## Targeting a given minimum direct gap within crystals of space group Fdd2

Calculations with PBE in VASP were performed for one candidate at a time, to identify which of 11 crystals of space group Fdd2 has a minimum direct gap of 1.06 eV within 0.10 eV.

The mean atomic mass of each candidate, known beforehand, is listed below.

```
candidate,mean atomic mass (u)
Na2ZnSi2O6,24
V2Te2O9,39
PtF4,54
Ag2O3,53
Au2O3,88
TiP2S6,34
NaBiS2,74
RbPH2O4,23
GeSe2,77
Ba6SiGeI4,119
TiBi2S6,73
```

Earlier results for crystals of space group Fdd2 show that those with a higher mean atomic mass mostly have a smaller minimum direct gap. This trend guided the choice of candidates.

The search starts with V2Te2O9, which gives 2.23 eV. The result is too high. The next candidate, PtF4, has a higher mean atomic mass (54 u) and gives 1.25 eV. Too high. Moving to a higher mean atomic mass, the next candidate is TiBi2S6 (73 u), which yields 1.11 eV. The result matches the target of 1.06 eV within the tolerance, so this is the crystal sought.